Finding the strain along [010] under uniaxial stress that gives HfMoN2 (Pnnm) the wanted transverse strain

The goal is a transverse strain of 0.153 % for HfMoN2 (Pnnm), within 0.030 %. We vary the strain along [010] under uniaxial stress and calculate each setting with PET-OMAD-S in UPET 0.3.1. Only -1, -0.5, +0.5 and +1 % are available as settings for the runs.

We begin with +1 %, which gives -0.280 %. With the value too low, we turn to -0.5 %, because a crystal that is stretched in one direction usually shrinks across it. This run gives 0.149 %. That is close enough to the target of 0.153 %, and the search ends.